For WS2 (P6_3/mmc) I look for the biaxial strain in the (0001) plane that brings the volume per atom to 18.3 Å³ within 0.1 Å³. The runs are SevenNet-0+D3(BJ) calculations done in SevenNet. Calculations can be done at 0, +1.5, +3 and +4.5 % and at no other settings.

The first run, at 0 %, gives 17.4 Å³. With the value too low at this point, I use the fact that stretching a crystal usually gives it more volume. Accordingly I run +3 % next, which gives 18.3 Å³. This result lies close enough to 18.3 Å³, and the search ends after two runs.